Calculations with r2SCAN in the unnamed plane-wave code are made one candidate at a time to find which of 14 crystals that contain lutetium has a band gap of 2.53 eV, within 0.20 eV.

Values of formation energy for all candidates are available from previous calculations:

| candidate | structure | formation energy (eV/atom) |
|---|---|---|
| Lu4O | Pm-3m | -1.1190 |
| Lu3Sc5Te | P-62m | -0.3309 |
| KLuCdH6 | P3m1 | -0.0890 |
| LuScAl2O6 | I-42m | -3.4558 |
| RbLuAg8Sb4 | C2/m | -0.1726 |
| Li2LuInO4 | I-4m2 | -2.5495 |
| La2LuScO6 | P3m1 | -3.6405 |
| LuS2 | P4/nmm | -1.8325 |
| LaLuS3 | Pnma | -2.4736 |
| Lu2Sc2Ga2InN7 | Imm2 | -1.1872 |
| LuGaO3 | R3c | -2.9223 |
| Lu4Se3S | Pm-3m | -1.8353 |
| LuYZr2O7 | Imma | -3.7502 |
| LuAl3O6 | R3 | -3.3661 |

As a guide, earlier data on crystals that contain lutetium show that the band gap is mostly smaller for those whose formation energy is higher.

Candidate 1 is LuS2, and the result is 0.00 eV. Since the value falls short of the target, a crystal with a lower formation energy is chosen next. This is La2LuScO6, at -3.6405 eV/atom, which gives 3.99 eV. A linear estimate based on the last two results points to a formation energy of about -2.9789 eV/atom, and LuGaO3, the nearest remaining candidate at -2.9223 eV/atom, yields 4.21 eV. The result of LuGaO3 did not follow the working rule and moved away from the target. Other factors besides the formation energy are involved, and further candidates are calculated. With the result too high, the search turns to a higher formation energy. Lu4Se3S, with -1.8353 eV/atom, gives 0.00 eV. A straight line through the last two results puts the target at a formation energy of about -2.4885 eV/atom. Of the remaining candidates, LaLuS3 comes nearest (-2.4736 eV/atom) and gives 2.63 eV. This matches the target within the tolerance, so this crystal is the one sought.